# Matching a wanted ionisation energy among films with (100) faces

I had 12 films with (100) faces and wanted one with an ionisation energy of 5.83 eV, give or take 0.04 eV. Using LDA in CP2K, I calculated the ionisation energy for one candidate after another. Before these calculations, I had relaxed the crystal structures with HSE06.

Before choosing, it helps to look at the band gap of the candidates, which earlier calculations have already supplied. The table below gathers them.

| candidate | crystal structure | film | band gap (eV) |
|---|---|---|---|
| Ga2In3P5(100) | I-4m2 | 8.0 Å | 1.1 |
| Cd3Hg2SeS4(100) | I-4m2 | 4.2 Å | 1.5 |
| Cd2SiSnP4(100) | I-4 | 14.4 Å | 0.9 |
| Zn2GaNO2(100) | Cmc2_1 | 4.8 Å | 1.7 |
| Mg2CdSeS2(100) | Cmc2_1 | 12.3 Å | 2.3 |
| AlAgHg2S4(100) | I-42m | 14.4 Å | 0.9 |
| Zn4CdTeSe4(100) | Imm2 | 8.2 Å | 1.4 |
| Bi2SO2(100) | Pnnm | 5.7 Å | 1.2 |
| Ag2SnSeS2(100) | Cmc2_1 | 18.3 Å | 0.5 |
| ZnAlNO(100) | Pca2_1 | 8.2 Å | 1.8 |
| GeSn4Te5(100) | I4 | 14.7 Å | 0.6 |
| Pb3O4(100) | Pbam | 17.0 Å | 1.3 |

Among films with (100) faces, earlier results suggest that a larger band gap mostly goes with a higher ionisation energy. That gave me a way to choose.

The first candidate is Cd3Hg2SeS4(100), and its ionisation energy comes out as 5.68 eV. Falling short of the target, I turned to a crystal with a larger band gap, ZnAlNO(100) at 1.8 eV. It gives 5.83 eV. With this, the search is over: this crystal is the one I was after.